This section searches for the biaxial strain in the (001) plane that gives TaNbN2 (C2/m) a density of 12.50 g/cm³, within 0.05 g/cm³, using PBEsol in VASP. In this workflow the setting can take the values -3, -1.5, 0, +1.5 and +3 % and nothing in between.

At -1.5 %, the first calculation gives 12.24 g/cm³.
The current value is too low. Since stretching a crystal usually lowers its density, the next setting has to lie on the side that corrects this, which is -3 %. It gives 12.49 g/cm³.
With that, the target is reached within the tolerance and the workflow stops.